We sought the biaxial strain in the (10-10) plane at which the in-plane stress of BaTiSi3O9 (P-6c2) reaches -1.00 GPa to within 0.20 GPa, using PBEsol calculations in GPAW 26.7.0. Runs are available at -1, -0.5, +0.5 and +1 % and at no other settings.

An initial calculation at +1 % returned 2.27 GPa. The next setting, -0.5 %, was selected on physical grounds: the value so far was too high, and more stretching needs more tensile stress. This run gave -0.98 GPa. With this value inside the tolerance, the search was concluded.